The question addressed was which of 14 crystals of three elements attains a density of 4.51 g/cm³, within 0.30 g/cm³. The density was calculated successively for single candidates, using PBEsol with VASP 6.6.1. The mean atomic mass was available for every candidate in advance and is tabulated below.

| candidate | structure | mean atomic mass (u) |
|---|---|---|
| Li2CuO2 | Immm | 21.9 |
| GaB3P4 | Amm2 | 28.3 |
| SrHfBr2 | P-3m1 | 106.5 |
| Li2La2Ge3 | Cmcm | 72.8 |
| CoNi2Si6 | Immm | 38.3 |
| Mg3ZnSe4 | C2/m | 56.8 |
| NbCrPb | P-62m | 117.4 |
| LiAuO2 | C2/c | 59.0 |
| ZrTi3O8 | Immm | 30.2 |
| VInAs | C2 | 80.2 |
| Pd3PtSe8 | R-3 | 95.5 |
| Sm2CuS4 | I4/mmm | 70.4 |
| TaNb2W3 | P1 | 153.0 |
| ReWO6 | Cmmm | 58.3 |

In earlier results for crystals of three elements, candidates with a higher mean atomic mass mostly showed a higher density as well. The search is directed accordingly.

A first calculation for NbCrPb gave 10.82 g/cm³. A result above the target was obtained, so CoNi2Si6 was selected, having a lower mean atomic mass of 38.3 u. The calculation gave 5.00 g/cm³. Drawing a straight line through the previous two results pointed to a mean atomic mass of about 31.6 u. Among those left, ZrTi3O8 (30.2 u) was closest. Its result was 4.59 g/cm³. This crystal meets the tolerance and is recorded as the result of the search, which required three runs.